**Finding the biaxial strain in the (0001) plane that gives ZnCdTe2 (P3m1) a chosen density**

At what biaxial strain in the (0001) plane does the density of ZnCdTe2 (P3m1) reach 5.39 g/cm³, within 0.01 g/cm³? Calculations with PBE in Quantum ESPRESSO 7.5 answer this. The choice of settings is fixed. Calculations can be done at -1, 0, +1 and +2 %, and at no other values.

At 0 %, the first run gives 5.47 g/cm³. We know that stretching a crystal usually lowers its density. The current value is too high. This points to +2 % as the next setting. The result is 5.32 g/cm³. Draw a straight line through the last two results. It hits the target at about +1.1 %. We run the nearest setting, +1 %, and get 5.39 g/cm³. It meets the tolerance. In total the search took three runs.